Our goal is a crystal with a transverse speed of sound of 2.36 km/s, within 0.07 km/s, among 8 crystals that contain arsenic. With optB88-vdW in SIESTA 5.4.2, we calculate one candidate at a time until we find one.

From earlier calculations we know the volume per atom of each candidate, and these values are collected in the table that follows.

| candidate | structure | volume per atom (Å³) |
|---|---|---|
| TaNbAs2 | Imm2 | 18.0 |
| InAs | zinc blende | 30.0 |
| Li2PbAsN | P4/mmm | 17.1 |
| BaLiAs | P-6m2 | 27.3 |
| Sc2AsPO8 | I-4m2 | 11.3 |
| BaAgAs | P-6m2 | 28.1 |
| GaBAsP | R3m | 17.8 |
| GaInAs2 | P-4m2 | 26.9 |

Since earlier results for crystals that contain arsenic show that those with a larger volume per atom mostly have a lower transverse speed of sound, we let the volume per atom guide our choice.

1. We start with Sc2AsPO8, whose transverse speed of sound comes out as 4.27 km/s.
2. Since we are above the target, the next candidate should have a larger volume per atom. We choose GaInAs2, whose volume per atom is 26.9 Å³, and get 2.36 km/s.

This is the crystal we wanted, found after two runs.